For IrO2 (rutile), the task is to find the pressure at which the shear modulus comes to 94.98 GPa, give or take 0.70 GPa. The runs were done with PET-OMAD-S in UPET. One thing to be aware of is that the setting cannot be varied freely. Runs are possible at 0, 3, 6, 9 and 12 GPa and at no other values.

Starting at 3 GPa, the value is 98.59 GPa. That lies above the target, and from one run there is no way to know the right direction. So I checked 0 GPa, and it gives 100.54 GPa.

A straight line through the last two runs reaches the target at about 8.6 GPa. The nearest setting available is 9 GPa, which gives 91.40 GPa. From the last two runs, a linear estimate gives about 5.5 GPa. Taking the nearest available setting, 6 GPa, the result is 95.45 GPa. That is close enough to 94.98 GPa, so no further runs were needed.